Locating a target strain normal to the plane for W6Mo (Fmmm) by scanning the biaxial strain in the (010) plane

The target is a strain normal to the plane of 1.306 % (within 0.200 %) for W6Mo (Fmmm). Calculations with r2SCAN in VASP locate the required biaxial strain in the (010) plane. Within this study, simulations are restricted to -2, -1, +1 and +2 %.

We start at -2 % and obtain 1.695 %.

Because a crystal that is stretched in a plane usually gets thinner across it, a result that is too high points to -1 % as the next setting. This run gives 0.837 %. No setting meets the tolerance. The target of 1.306 % lies between the results for the neighbouring settings -2 % and -1 %, yet neither is close enough. The closest is -2 %, with 1.695 %. A straight line between the two results reaches the target at about -1.5 %.